Finding the strain along [11-20] under uniaxial stress that gives Al4TeSeS2 (P3m1) a target minimum direct gap

For Al4TeSeS2 (P3m1), find the strain along [11-20] under uniaxial stress that gives a minimum direct gap of 1.01 eV, within 0.01 eV. Method PBE+D3(BJ), program GPAW 26.7.0. Only 0, +1, +2 and +3 % are available as settings.

At 0 % the result is 1.06 eV. Too high at the first run, which used the outermost setting. The next run therefore uses +2 % and gives 0.95 eV. A straight line through the last two runs reaches the target near +0.9 %. The nearest available setting is +1 %, which gives 1.00 eV. That meets the target of 1.01 eV within tolerance after three runs. Search complete.